Solution: choosing one of the crystals that contain aluminium by its net spin moment per atom

Problem: which of 14 crystals that contain aluminium has a net spin moment per atom of 0.444 μB, within 0.050 μB? I calculate the net spin moment per atom with PBEsol in VASP 6.6.1, one candidate at a time.

From earlier calculations, the candidates have the following densities of states near the Fermi level.

```
candidate      structure  DOS within 0.2 eV of the Fermi level (states/eV per atom)
Al2Co              P-3m1                                                      0.613
AlCo3              P-6m2                                                      0.760
AlFe7             I4/mmm                                                      1.093
Al3CoAgPt           P4mm                                                      0.354
Mn4AlInC2          P-6m2                                                      0.675
TaAlCo5Ru           Pmm2                                                      1.319
TiAlCu              Imma                                                      0.825
Al4CoNi2Ag          Pmmm                                                      0.458
AlRuSb2O6           C2/m                                                      0.344
Mn3Al2Co3          P-4m2                                                      1.197
TiAlInP3            P3m1                                                      0.474
MnAlSn            P4/nmm                                                      0.589
Al2CoRh           P4/mmm                                                      0.368
AlCoPt      half-Heusler                                                      1.301
```

I choose using a trend from earlier results for crystals that contain aluminium: where the density of states near the Fermi level is higher, the net spin moment per atom is mostly larger as well.

My first choice is Al2CoRh, which gives 0.043 μB. Since that falls short, I pick Al2Co, with the higher density of states near the Fermi level of 0.613 states/eV per atom. Its result is 0.127 μB. Too low. I move to a higher density of states near the Fermi level and choose AlCo3 (0.760 states/eV per atom), which gives 0.973 μB. The straight line through the last two results crosses the target at a density of states near the Fermi level of about 0.668 states/eV per atom. I therefore calculate Mn4AlInC2 (0.675 states/eV per atom), which gives 0.875 μB. Answer: no match found. Going by the results so far and the rule I followed, the density of states near the Fermi level of the wanted crystal should lie between 0.613 states/eV per atom and 0.675 states/eV per atom. No untried candidate falls in this interval. The nearest value came from Al2Co, with 0.127 μB.